I wanted to find out which of 12 crystals that contain iodine had a band gap of 0.50 eV, within 0.08 eV. The candidates were calculated one at a time with PBE in the unnamed code. Before the search, the volume per atom of each candidate was collected from earlier calculations:

| candidate | volume per atom (Å³) |
|---|---|
| InPbI3 (Cmcm) | 42.98 |
| RbI (rock salt) | 52.48 |
| Cs2SnI3BrCl2 (Cm) | 43.30 |
| Na3CuI4 (R-3m) | 31.46 |
| Cs2NaPb3I9 (P-3m1) | 52.04 |
| Cs2Cd2I3Cl3 (P-4m2) | 37.38 |
| NaHg2SI (P4/mmm) | 31.73 |
| CaCdAg4I2N2 (I4/mmm) | 20.53 |
| Pr2Ni2I (P6_3/mmc) | 25.64 |
| Ag3SI (R3) | 24.08 |
| Cs2AlCuI6 (Fm-3m) | 38.23 |
| RbGeIBr2 (P4/mmm) | 36.88 |

Earlier results showed a trend for crystals that contain iodine: those with a larger volume per atom mostly had a larger band gap. This guided which candidate was tried.

The first calculation was for Cs2NaPb3I9, and the result was 1.52 eV. Since the result was above the target, I moved to a smaller volume per atom and took InPbI3 (42.98 Å³). This gave 1.93 eV. For InPbI3, the result went the wrong way, against the rule of thumb. The volume per atom was therefore not the whole story, and the search continued. To bring the value down, a candidate with a smaller volume per atom was needed. The choice was NaHg2SI, at 31.73 Å³, and its result was 0.00 eV. The last two results, joined by a straight line, pointed to a volume per atom of about 34.64 Å³. The next candidate was therefore RbGeIBr2, with 36.88 Å³, and it gave 0.47 eV. Since this was close enough to 0.50 eV, this crystal was the one looked for and the search ended after four runs.